# Search over strain along [100] under uniaxial stress for a target minimum direct gap of AlAuSe2 (Pmn2_1)

This search looks for the strain along [100] under uniaxial stress at which AlAuSe2 (Pmn2_1) reaches a minimum direct gap of 0.263 eV, within 0.010 eV. I ran the calculations with rVV10 in VASP 6.6.1. I took the structures from an earlier relaxation at the PBE+D3(BJ) level. Only the settings -1.2, 0, +1.2 and +2.4 % are open to me for calculations.

The first run, at 0 %, gave 0.302 eV. The value is above the target. To find the direction, I tried +1.2 %, which gave 0.361 eV.

A straight line through the last two runs reaches the target at about −0.8 %. The nearest available setting is −1.2 %, which gave 0.236 eV. I found no setting that gives 0.263 eV within the tolerance. The settings −1.2 % and 0 % are adjacent, and their results lie on either side of the target without reaching it. Of the two, −1.2 % comes closest with 0.236 eV. Interpolating linearly, the target would be reached at about −0.7 %.